Calculations with PBE+D3(BJ) in VASP 6.6.1 are used to determine the biaxial strain in the (0001) plane at which ReWMo2S8 (P3m1) reaches a mean nearest-neighbour distance of 2.410 Å, allowing a deviation of 0.001 Å. Calculations are available only at 0, +0.75, +1.5 and +2.25 %, so the answer can be given only in terms of these settings.

The search begins at 0 %, where the calculation yields 2.400 Å.
It is established that stretching a crystal usually moves its atoms apart. As the value found up to this point is too low, the search continued at +0.75 %, where the calculation gave 2.403 Å.
A linear estimate from the two latest runs gives about +2.50 % for the target, and the nearest available setting, +2.25 %, produces 2.410 Å.
This falls within the tolerance around the target of 2.410 Å, so the search closes after three runs.